It is to be found which of 12 crystals of three elements reaches a mean nearest-neighbour distance of 2.50 Å to within 0.02 Å. For this, r2SCAN calculations in the unnamed code are run on one candidate at a time. For all candidates, the mean atomic mass is known in advance. The values are given in the following table.

```
candidate     structure  mean atomic mass (u)
BePbS2           I4/mcm                    70
LiSbSe2            Cmme                    72
InCuO2             P3m1                    53
Nb2CuRu          I4/mmm                    88
CdSnP2            I-42d                    73
Nb5V4W           P4/mmm                    85
PtTeSe             P3m1                   134
TiTa3C4           Pm-3m                    80
TiAlCu     half-Heusler                    46
Y2AlN3             C2/m                    41
Zr3C2N           I4/mmm                    52
ZnHg2S3            Imm2                    94
```

In choosing candidates, use is made of earlier results for crystals of three elements, in which a larger mean nearest-neighbour distance was mostly found where the mean atomic mass was higher. A first calculation was made for LiSbSe2, giving 2.81 Å. That is too high, so the next candidate should have a lower mean atomic mass: TiAlCu, with a mean atomic mass of 46 u. It gives 2.50 Å. This is the crystal that was looked for, and no further candidates are examined. In total, two runs were required.